I have 10 crystals that contain gallium to choose from and want one with a maximum zone-centre phonon frequency without LO shift of 795.4 cm⁻¹, within 20.0 cm⁻¹. The maximum zone-centre phonon frequency without LO shift is calculated with RPBE in VASP, candidate by candidate. The table below gives the mean atomic mass of each candidate, which is known in advance.

| candidate | structure | mean atomic mass (u) |
|---|---|---|
| GaSb | zinc blende | 95.74 |
| GaAlAs2 | P-4m2 | 61.64 |
| VGaC2 | P6_3mc | 36.17 |
| Ga2Pt | antifluorite | 111.51 |
| GaAs | wurtzite | 72.32 |
| GaAgSi | half-Heusler | 68.56 |
| LiGa2 | fluorite | 48.80 |
| GaAuSi | half-Heusler | 98.26 |
| TaGaC2 | P6_3mc | 68.67 |
| GaN | wurtzite | 41.87 |

I choose the next candidate using a trend from earlier results: in crystals that contain gallium, a higher mean atomic mass mostly comes with a lower maximum zone-centre phonon frequency without LO shift. For GaSb, the first crystal I calculate, the result is 202.9 cm⁻¹. That is too low, so I turn to a crystal with a lower mean atomic mass: GaN, whose mean atomic mass is 41.87 u. It gives 638.3 cm⁻¹. To bring the value up, I go to a crystal with a lower mean atomic mass: VGaC2 (36.17 u). It gives 803.2 cm⁻¹. That matches the target of 795.4 cm⁻¹, and I stop after three runs.